At which pressure does the density of CdZnS2 (P-4m2) reach 4.78 g/cm³, to within 0.01 g/cm³? Calculations with Stillinger-Weber in LAMMPS can answer that. The calculations can only be run at a fixed set of settings: 0, 1.5, 3 and 4.5 GPa.

At 0 GPa, the starting point, the result is 4.53 g/cm³.

The result so far is too low, and physics points the way: pressure raises the density. Moving accordingly to 1.5 GPa gives 4.62 g/cm³.

Drawing a straight line through the last two results points to roughly 4.2 GPa. The closest setting on offer, 4.5 GPa, yields 4.78 g/cm³.

That is within the tolerance, so the search ends after three runs.